Which of 9 crystals that contain aluminium has an effective electron mass of 1.39 mₑ, within 0.02 mₑ? The effective electron mass is calculated with PBE in SIESTA, one candidate at a time. Before these calculations, the structures were relaxed with PBEsol, which is not the method used here.

From earlier calculations, the candidates have the following values of minimum direct gap.

| candidate | structure | minimum direct gap (eV) |
|---|---|---|
| Al5In3N8 | Cm | 1.81 |
| MgAlInO4 | R3m | 2.84 |
| LuYAl2O6 | R32 | 5.41 |
| GaAlN2 | R3m | 2.81 |
| AlGa4Sb5 | R3m | 0.30 |
| YAlInN3 | C2/m | 1.83 |
| Al4C3 | R-3m | 1.96 |
| LaAl2BO6 | R32 | 3.07 |
| Sc2Al2InN5 | C2/m | 2.01 |

The choice is guided by earlier results for crystals that contain aluminium: in these, a larger minimum direct gap mostly accompanies a larger effective electron mass.

1. The calculation for GaAlN2, the first candidate, gives an effective electron mass of 0.22 mₑ.
2. This is too low, so a crystal with a larger minimum direct gap is taken next: LuYAl2O6, whose minimum direct gap is 5.41 eV. It gives 1.38 mₑ.

This crystal fulfils the requirement. No further candidates are examined.